Crystals of 5 elements: selection by band gap

To identify which of 12 crystals of 5 elements had a band gap of 2.257 eV within 0.100 eV, the candidates were calculated individually with PBEsol in VASP 6.6.1. Previously calculated values of the formation energy for the candidates were as follows.

```
candidate              formation energy (eV/atom)
Ti2MnAl2FeCu2 (P-4m2)                     -0.2759
CsRbAgBiBr6 (P4mm)                        -1.1824
Fe3Co3Ni3Pd2Pt (Pm)                        0.0026
NaTiSnBiO6 (R3)                           -2.0701
CdAg2SnTe2Se2 (Aem2)                      -0.1620
Li2HgSiTeSe3 (Cm)                         -0.6331
Ag2SeC2SN2 (Pm)                            0.3144
CsRbNaScF6 (F-43m)                        -3.3350
BaSr2TiWO8 (R3m)                          -2.8797
HfTi2Nb2C2N3 (Imm2)                       -1.3262
Cs4NaLiGa2Cl12 (R3m)                      -1.7023
Cs2LiGaH4F2 (C2/m)                        -1.1193
```

For crystals of 5 elements, previous results indicated that the formation energy and the band gap mostly moved in opposite directions, those with a higher formation energy having a smaller band gap. This informed the selection. The search began with Ag2SeC2SN2, which gave a band gap of 1.912 eV. As the value fell short of the target, the next candidate was Fe3Co3Ni3Pd2Pt, whose formation energy was lower at 0.0026 eV/atom. The result was 0.000 eV. For Fe3Co3Ni3Pd2Pt, the result moved in the wrong direction, so the formation energy alone did not determine the outcome. To raise the result, a candidate with a lower formation energy was selected, namely CsRbAgBiBr6 (-1.1824 eV/atom). It gave 0.000 eV. The value lay below the target, so the search moved to a lower formation energy. For NaTiSnBiO6, with -2.0701 eV/atom, the calculation gave 2.280 eV. This crystal matched the target of 2.257 eV, and the search ended after four runs.